Calculations with SevenNet-0 in SevenNet were used to find the biaxial strain in the (001) plane at which the in-plane stress of Nb2P5 (Pnma) is 0.993 GPa, within 0.200 GPa. The setting can only take the values -1, -0.5, +0.5 and +1 %.

A first run at −0.5 % yields −0.949 GPa. Current result: too low. More stretching needs more tensile stress, so the correction points one way, and +1 % is the next run. It gives 1.883 GPa. The last two runs, joined by a straight line, reach the target at roughly +0.53 %. At +0.5 %, the nearest possible setting, the result is 0.951 GPa. That is within the tolerance of the target, so the search stops here after three runs.